Using SIESTA 5.4.2 and LDA, we sought the pressure at which the lattice parameter c of Fe2SeS (P-6m2) comes to 5.21 Å, with a tolerance of 0.01 Å. No setting other than 0, 2, 4 and 6 GPa can be run.

First result: 5.28 Å, at 0 GPa. The current value is too high. Pressure usually shortens the lattice parameters, so 2 GPa is the next choice, and it gives 5.25 Å. A straight line through the last two runs reaches the target near 4.7 GPa. The nearest available setting, 4 GPa, gives 5.23 Å. From a straight line through the last two runs, the estimate is 6.0 GPa. The run at 6 GPa, nearest to it, gives 5.21 Å. The result is within tolerance, which ends the search after four runs.